Which pressure gives LiTi2AlO6 (Pmm2) a minimum direct gap of 2.90 eV, within 0.08 eV? Runs with PBE in VASP settle it. Calculations can be done at 0, 3, 6 and 9 GPa and at no other setting.

First run: 0 GPa, result 3.19 eV. Starting at the extreme setting left a value that is too high. Every remaining setting lies on one side. The next run uses 6 GPa and gives 1.69 eV.

The results at 0 GPa and 6 GPa bracket the target. At 3 GPa, between the two, the result is 2.86 eV. That result is close enough to 2.90 eV. The search stops after three runs. By interpolation, 2.90 eV itself corresponds to about 2.64 GPa.